How the pressure sets the volume per atom of LiCd2Ge (F-43m)

At what pressure does the volume per atom of LiCd2Ge (F-43m) reach 18.10 Å³, to within 0.07 Å³? Calculations with r2SCAN in GPAW 26.7.0 answer the question. Any answer has to come from a short list, since runs are available at 0, 1.5, 3 and 4.5 GPa and nowhere in between.

Starting at 3 GPa, we obtain 18.45 Å³. So far the value is too high. Since pressure lowers the volume per atom, the next setting to try is 4.5 GPa, which gives 18.08 Å³. This falls within the tolerance of the target, and the search ends after two runs. To hit 18.10 Å³ exactly, interpolation between the runs suggests a setting of about 4.42 GPa.